**Screening films that contain sulfur for a target ionisation energy**

Target: an ionisation energy of 6.764 eV, within 0.060 eV, among 10 films that contain sulfur. Calculations run one candidate at a time, with HSE06 in VASP. Band gap of each candidate, from earlier calculations:

```
candidate,crystal structure,film,band gap (eV)
Cu2SiSeS2(010),Imm2,11.0 Å,1.5
AgPbAsS3(001),P2_1/c,3.6 Å,2.4
ZnAlPS(11-20),R3m,13.4 Å,2.6
Zn3HgS4(11-20),P3m1,9.6 Å,2.7
Cd3Hg2SeS4(100),I-4m2,8.3 Å,1.8
SrS3(100),Aea2,13.5 Å,2.2
Ga4CdSb4S(11-20),R3m,8.6 Å,1.5
Mg2CdSeS2(010),Cmc2_1,10.7 Å,3.4
CaCu2S2(11-20),P-3m1,15.4 Å,2.3
MgHgS2(010),Cm,10.3 Å,2.7
```

In films that contain sulfur, band gap is a useful guide, since earlier results mostly pair a larger band gap with a higher ionisation energy. SrS3(100) is calculated first and gives 5.067 eV. Since the value is too low, Mg2CdSeS2(010) is tried next for its larger band gap of 3.4 eV. It gives 6.787 eV. This is the crystal sought, and the search ends.